### Finding the pressure at which Ti2In3Au3 (Amm2) reaches a target lattice parameter c

The aim of this numerical experiment is to find the pressure at which the lattice parameter c of Ti2In3Au3 (Amm2) reaches 10.10 Å, within 0.01 Å, using PBEsol calculations in VASP. Runs are available at 0, 1.5, 3, 4.5 and 6 GPa and at no other setting.

The search opens with a run at 0 GPa, which gives 10.14 Å. As the current result is too high and pressure usually shortens the lattice parameters, the search continues on the side this indicates, with 3 GPa. That run gives 10.06 Å. Fitting a straight line to the last two results suggests a setting of about 1.5 GPa. The run at 1.5 GPa, which is closest to this estimate, gives 10.10 Å. Since this falls inside the tolerance, the search ends, after three runs in total.

All calculations made in the course of this search appear in the table below, in the order in which they were run.

| pressure (GPa) | c (Å) |
|---|---|
| 0 | 10.14 |
| 3 | 10.06 |
| 1.5 | 10.10 |